We sought the pressure at which the volume per atom of ZrRu (CsCl type) reaches 16.9 Å³, within 0.1 Å³, using PBE calculations in Quantum ESPRESSO. Runs are available at 0, 3, 6 and 12 GPa and at no other settings.

The initial setting of 0 GPa results in 17.5 Å³.

Because pressure lowers the volume per atom, a result that is too high points towards 6 GPa. The calculation at that setting gives 16.9 Å³.

As this falls within the tolerance, the search stops, having taken two runs in total.